To find which of 12 crystals of space group Cm has a band gap of 0.24 eV within 0.06 eV, I calculated the band gap for one candidate at a time with LDA in CP2K.

Earlier calculations give the following formation energies for the candidates:

| candidate | formation energy (eV/atom) |
|---|---|
| Ga4SeS3 | −0.7157 |
| Ga5BP6 | −0.3610 |
| ScIn3O6 | −2.2583 |
| GaIn4BSb6 | 0.0785 |
| Ge2SnTe3 | −0.1163 |
| Al2In2BAs5 | −0.1717 |
| YAl2Ga2InAs6 | −0.3996 |
| GaAlSb2 | −0.1618 |
| ScAlGaN3 | −1.4775 |
| MnZnTe2 | −0.1709 |
| Zn5PbSe3S3 | −0.6634 |
| Zn2CdTe2S | −0.5139 |

Looking at earlier results for crystals of space group Cm, the ones with a higher formation energy mostly show a smaller band gap, so the formation energy serves as a guide in the choice.

First up is YAl2Ga2InAs6, with a band gap of 0.62 eV. We are above the target, so I chose Ge2SnTe3, which has a higher formation energy (−0.1163 eV/atom). The calculation gives 0.25 eV. With 0.25 eV, Ge2SnTe3 is close enough to 0.24 eV. The search needed two runs.